The aim here is to find the biaxial strain in the (001) plane for which In2AsP (P-4m2) has a maximum zone-centre phonon frequency without LO shift of 299.3 cm⁻¹, to within 0.6 cm⁻¹. Calculations were carried out with VASP at the PBEsol level. Runs are available at -1.2, 0, +1.2 and +2.4 % and at no other settings.

Starting at 0 %, we obtain 295.5 cm⁻¹. The value is too low. A further run at +2.4 % was needed to determine the direction of the trend, and gives 286.8 cm⁻¹. A straight line through the last two runs reaches the target at about -1.0 %. The nearest available setting is -1.2 %, which gives 299.4 cm⁻¹. This lies within the tolerance, and the search ends here.